# The pressure required for a chosen density in Li2Se (antifluorite)

For Li2Se (antifluorite), which pressure brings the density to 2.92 g/cm³, within 0.02 g/cm³? Each trial is an r2SCAN+D4 calculation in VASP. The available settings are 0, 1.5, 3 and 6 GPa. There are no runs at any other setting.

Starting point: 1.5 GPa, which gives 3.03 g/cm³.
We know that pressure raises the density. With the current value too high, that points to 0 GPa, and the run there gives 2.91 g/cm³.
This lies within the tolerance of the target, and the search is done.